For Cu (fcc), the thickness of a film with (110) faces is varied until the mean nearest-neighbour distance reaches 2.5030 Å, within 0.0008 Å. Each value comes from SevenNet-0 in SevenNet 0.13.0. The calculations can be run at 5.1, 6.3, 7.6 and 8.9 Å and at no other settings.

The first run, at 6.3 Å, gives 2.4966 Å. The result lies below the target. To find the direction, a second run at 7.6 Å follows, giving 2.5000 Å. The last step went the right way but not far enough, so the next run is at 8.9 Å. It gives 2.5033 Å. That is close enough to the target of 2.5030 Å, and no further runs are needed.